The task is to find the biaxial strain in the (001) plane at which the minimum direct gap of BaCaSn2O6 (P4/mmm) reaches 2.35 eV, within 0.02 eV, using LDA calculations in VASP. Runs are possible at -2.4, -1.6, -0.8 and 0 % only, so the answer has to be one of these settings.

The search begins at -1.6 %, with a result of 2.66 eV. This is too high, and one run does not show which way to go, so a second run is made at -0.8 %. It gives 2.51 eV. From a linear estimate through the last two runs, the target lies near +0.05 %, so the next run is at 0 %, the closest setting available. It gives 2.35 eV. Here the target of 2.35 eV is met within the tolerance, after three runs in total.